We want the strain along [110] under uniaxial stress at which SrHfO3 (I4/mcm) has a band gap of 3.923 eV, to within 0.004 eV. The runs use LDA in GPAW 26.7.0. The geometries come from an earlier relaxation with HSE06, not from the method used for the values. The available settings are -1.5, -0.75, 0, +0.75 and +1.5 %. There are no runs at any other setting.

At -1.5 %, the result is 3.970 eV. Too high at an extreme setting means the search can only move one way. The next run uses -0.75 % and returns 3.964 eV. The last step helped but fell short, so 0 % next. It gives 3.961 eV. Same direction, one step further: +1.5 %, with 3.890 eV. A linear estimate from the last two runs gives about +0.80 %. The closest available setting is +0.75 %, and it gives 3.925 eV. That meets the target of 3.923 eV within the tolerance, which ends the search.

Here are all the runs from above, in the order they were done.

```
strain (%)  band gap (eV)
-1.5                3.970
-0.75               3.964
0                   3.961
1.5                 3.890
0.75                3.925
```